Which of 12 crystals that contain nitrogen has a band gap of 3.6 eV, within 0.1 eV? I calculated the band gap with HSE06@PBE in GPAW 26.7.0, one candidate at a time. The structures used here were relaxed beforehand with r2SCAN.

The known mean atomic mass of the candidates is as follows.

\begin{tabular}{lr}
\hline
candidate & mean atomic mass (u) \\
\hline
Ge3Sn3N8 (C2) & 49.01 \\
AgCNO (R3m) & 37.47 \\
Si3Ge3N8 (Cc) & 29.59 \\
Mg2SiSnN4 (P2\_1) & 31.43 \\
NaNO2 (Imm2) & 17.25 \\
MgGe2SnN4 (Cm) & 43.04 \\
Ge2SiN4 (I-42d) & 32.77 \\
GaInN2 (R3m) & 53.14 \\
Zn2SiSnN4 (Pc) & 41.70 \\
HfSn5N8 (I-4) & 63.15 \\
Zn2GeSnN4 (Pc) & 47.27 \\
TaNO (C2/m) & 70.32 \\
\hline
\end{tabular}

For crystals that contain nitrogen, earlier results indicate that a higher mean atomic mass mostly goes with a smaller value of band gap, and I chose the candidates with this in mind.

I started with Zn2GeSnN4, which gives 2.2 eV. The result lies below the target, so the next candidate was Mg2SiSnN4, with a lower mean atomic mass of 31.43 u. Its result is 3.6 eV. This crystal is the one I was looking for.